**Tuning the pressure to reach a chosen volume per atom for Si3Ge (P3m1)**

Using revPBE in VASP 6.6.1, we searched for the pressure at which the volume per atom of Si3Ge (P3m1) equalled 21.375 Å³ within 0.030 Å³. Runs could be carried out only at 0, 0.5, 1 and 2 GPa, so the search was restricted to these settings.

A first run was made at 0 GPa. It gave 21.514 Å³.

The result so far was too high. Since pressure lowers the volume per atom, the next run used 0.5 GPa, which gave 21.379 Å³. This fell within the tolerance, so the search was complete after two runs.